The strain along [1-100] under uniaxial stress required for the maximum zone-centre phonon frequency without LO shift of MgB2 (P6/mmm) to reach 677 cm⁻¹, within a tolerance of 1 cm⁻¹, is located by a series of PBE runs in the unnamed plane-wave code. No settings other than 0, +1.5, +3 and +4.5 % were available for the calculations.

The first run, at 0 %, gives 688 cm⁻¹. The value from the first run at an extreme setting was found to be too high, which left settings on one side only. +3 % was taken next and gave 682 cm⁻¹. From a straight line through the two most recent results, the target is expected at about +5.5 %. At +4.5 %, the nearest available setting, 677 cm⁻¹ is obtained. The target of 677 cm⁻¹ is thus met within the tolerance, and no further runs were required.